Calculations with optB88-vdW in CP2K 2026.2 were used to determine the strain along [11-20] under uniaxial stress at which the density of Ge2Sb2Te5 (P-3m1) reaches 5.932 g/cm³, within 0.005 g/cm³. No settings other than -2, -1, 0, +1 and +2 % were considered in the calculations.

At −1 %, the first run yields 5.979 g/cm³.
The next run used 0 %, which gave 5.956 g/cm³. This setting was chosen on the side indicated by physics, since stretching a crystal usually lowers its density and the preceding value was too high.
A straight line through the last two runs reaches the target at about +1.0 %. The nearest available setting is +1 %, which gives 5.932 g/cm³.
The deviation from the target is within the tolerance. The search was therefore closed.